We looked for a maximum zone-centre phonon frequency without LO shift of 761 cm⁻¹, within 20 cm⁻¹, among 13 crystals that contain aluminium. One candidate at a time was calculated with PET-OMAD-S in UPET. The table below lists the bulk modulus of each candidate, taken from earlier calculations.

| candidate | structure | bulk modulus (GPa) |
|---|---|---|
| AlBAsN | R3m | 147 |
| AlGa2As3 | Cmc2_1 | 67 |
| La4AlAgSn2 | C2/m | 61 |
| Al5Sb3As2 | Imm2 | 57 |
| ScAlGaN3 | I4mm | 213 |
| NbAlO4 | C2/c | 223 |
| Al5Tl2 | C2/m | 47 |
| Al2GaIn3As3P3 | Cm | 65 |
| TaAl7CuW2 | Cm | 148 |
| AlIn3Sb2As2 | Pm | 50 |
| Al2GaIn2N5 | I-4m2 | 164 |
| AlIn4Sb5 | Imm2 | 41 |
| Al5SbAs4 | Imm2 | 63 |

In earlier results for crystals that contain aluminium, crystals whose bulk modulus is higher mostly have a higher maximum zone-centre phonon frequency without LO shift. We rely on this trend when selecting candidates.

The first candidate was Al2GaIn2N5, with a maximum zone-centre phonon frequency without LO shift of 728 cm⁻¹. Since the value was below the target, we chose a crystal with a higher bulk modulus. The choice was ScAlGaN3, at 213 GPa, which gave 702 cm⁻¹. The result for ScAlGaN3 moved away from the target, against the rule of thumb. So the bulk modulus is not all that counts. Since the value was below the target, we chose a crystal with a higher bulk modulus. The choice was NbAlO4, at 223 GPa, which gave 760 cm⁻¹. It is therefore the crystal that was looked for. The search required three runs.